The question was at which thickness of a film with (010) faces the work function of PdSi (Pnma) reaches 4.693 eV, to within 0.008 eV. I've tried to answer it with PBEsol calculations in VASP. The calculations can only be run at 3.4, 5.2, 6.9 and 8.6 Å.

The first run, at 5.2 Å, gave 4.627 eV. Since the result is below the target and one run says nothing about the direction, I ran a second calculation at 3.4 Å, which came to 4.625 eV. The value moved away from the target, so I went back the other way to 6.9 Å and got 4.688 eV. That falls within the tolerance, so no further runs were needed.